For Cs2Pb2Br3Cl3 (R-3m), which biaxial strain in the (0001) plane brings the mean nearest-neighbour distance to 3.0949 Å? We accept a result within 0.0002 Å. Calculations are done with PBEsol, using GPAW. The setting is limited to a fixed set. It can take -1, 0, +1 and +2 %, and nothing in between.

First run: 0 %. Result: 3.0944 Å. We try +2 % next, because the value is too low and stretching a crystal usually moves its atoms apart. The run gives 3.0962 Å. The last two runs define a straight line. It meets the target at roughly +0.6 %. At +1 %, the nearest setting, we get 3.0949 Å. This is within the tolerance. The search ends after three runs.